The question addressed here is what biaxial strain in the (001) plane gives ThTc2Si2 (I4/mmm) a density of 9.105 g/cm³, allowing a deviation of 0.007 g/cm³. It is answered by calculations with r2SCAN+SOC in the unnamed code. The available settings are limited to -1.6, -0.8, 0, +0.8 and +1.6 %.

At 0 %, the initial calculation yields 9.055 g/cm³. So far the value is too low. It is known that stretching a crystal usually lowers its density. The search therefore continues with -0.8 %, and the result is 9.085 g/cm³. A linear estimate from the last two results places the target near -1.33 %, so the next run is made at -1.6 %, yielding 9.120 g/cm³. The search ends without a setting that satisfies the tolerance. The target, 9.105 g/cm³, falls between the results for the adjacent settings -1.6 % and -0.8 %. Of these, -1.6 % comes closest, giving 9.120 g/cm³. Interpolating linearly, the target would be reached at approximately -1.26 %.